For Mo4Te4Se3S (P3m1) we set out to find the biaxial strain in the (0001) plane at which its volume per atom reaches 21.817 Å³, within 0.050 Å³, by calculation with PBE+D3(BJ) in VASP. The set of settings we were able to run comprises -1.6, -0.8, 0, +0.8 and +1.6 % and nothing else.

The search opened with a run at 0 %, which gave 21.526 Å³. Since stretching a crystal usually gives it more volume, and the value found so far was too low, the search shifted to +1.6 %, where the result was 22.078 Å³. A straight line through the last two runs reaches the target at about +0.84 %. The nearest available setting is +0.8 %, and the run there gave 21.805 Å³. This lies within the tolerance, so the search ended here after three runs.